**Selecting crystals of three elements by volume per atom**

For 12 crystals of three elements, the question is which one has a volume per atom of 16.50 Å³ within 0.20 Å³. Runs use EAM with LAMMPS, one crystal at a time.

For every candidate the mean atomic mass is available beforehand:

```json
[
  {"candidate": "NiCu3Pt (R3m)", "mean atomic mass (u)": 88.88},
  {"candidate": "Co2NiAg (I4/mmm)", "mean atomic mass (u)": 71.11},
  {"candidate": "NiPtW2 (Pmmm)", "mean atomic mass (u)": 155.36},
  {"candidate": "Co2Ni2Cu (Immm)", "mean atomic mass (u)": 59.76},
  {"candidate": "Cu4Ag3Pt (Pmm2)", "mean atomic mass (u)": 96.61},
  {"candidate": "AlCoCu2 (R3m)", "mean atomic mass (u)": 53.25},
  {"candidate": "Fe4Ni3Pt (I4/mmm)", "mean atomic mass (u)": 74.32},
  {"candidate": "CoCu5Ag2 (P3m1)", "mean atomic mass (u)": 74.05},
  {"candidate": "Fe2CoPd5 (P4/mmm)", "mean atomic mass (u)": 87.84},
  {"candidate": "Al4NiPt3 (R3)", "mean atomic mass (u)": 93.98},
  {"candidate": "Au3Pt3Mo2 (P4mm)", "mean atomic mass (u)": 171.01},
  {"candidate": "Co3Ni3Cu2 (P4mm)", "mean atomic mass (u)": 60.00}
]
```

Among crystals of three elements, a higher mean atomic mass has mostly gone with a larger volume per atom in earlier results. The choice of the next candidate relies on this, within crystals of three elements only.

1. Starting with Co2NiAg, the calculated volume per atom is 12.87 Å³.
2. The result falls short of the target. Next is NiPtW2, whose mean atomic mass is higher at 155.36 u, and it gives 15.19 Å³.
3. The next candidate, Au3Pt3Mo2, has a higher mean atomic mass of 171.01 u and gives 16.41 Å³.

This matches the target of 16.50 Å³ within the tolerance, so the crystal is the one looked for.